Looking through crystals of space group P4mm that contain oxygen for a given lattice parameter a

Among 12 crystals of space group P4mm that contain oxygen, which one reaches a lattice parameter a of 4.0822 Å within 0.0100 Å? The lattice parameter a is calculated for a single candidate at a time, using PBE+D3(BJ) in the unnamed code.

The mean atomic mass needs no new calculation. The values for all candidates are these:

```
candidate  mean atomic mass (u)
KNbO3                      36.0
GaCuO2                     41.3
MgSnO3                     38.2
LiBiO2                     62.0
CuBiO2                     76.1
LaBiI2O2                  105.6
Cd3Sn5O8                   66.2
SrZrBr2O2                  61.8
AgBiO2                     87.2
Zn3Cu5O8                   40.1
CuSnO2                     53.6
Zn3Sn5O8                   57.4
```

Among crystals of space group P4mm that contain oxygen, a higher mean atomic mass has mostly gone together with a larger lattice parameter a in earlier results. This helps us decide which candidate to try.

For the first candidate, GaCuO2, the calculation gives 3.9338 Å. Since this falls short, the next candidate should have a higher mean atomic mass. We take Cd3Sn5O8, with 66.2 u, and get 4.0421 Å. Drawing a straight line through the last two points, we expect the target at a mean atomic mass of roughly 75.4 u. CuBiO2, with 76.1 u, is nearest among those left. Its result is 4.0608 Å. A linear estimate from the last two results places the target near a mean atomic mass of 87.4 u. The closest remaining candidate is AgBiO2, at 87.2 u, which gives 4.0668 Å. Too low, so we move to a higher mean atomic mass and try LaBiI2O2 (105.6 u). Its result is 4.0779 Å. Its value matches the target of 4.0822 Å within the tolerance, so this is the crystal the search was meant to find.